## Finding the thickness of a hydrogen-capped film with (110) faces that gives Sn (diamond) a chosen band gap

For Sn (diamond), we search for the thickness of a hydrogen-capped film with (110) faces that brings the band gap to 0.784 eV, accepting any result within 0.050 eV. All runs use PBEsol in Quantum ESPRESSO. Runs are available at 4.6, 6.9, 9.3 and 11.6 Å and at no other settings.

At 4.6 Å, the starting point, the calculation yields 1.329 eV. With the first run at a limit of the range and its value too high, the remaining choices all lie on one side. The run at 9.3 Å yields 0.531 eV.

Since the results at 4.6 Å and 9.3 Å bracket the target, we try 6.9 Å, which lies between the two, and get 0.784 eV. That is within the tolerance, and the search stops here, after three runs in total.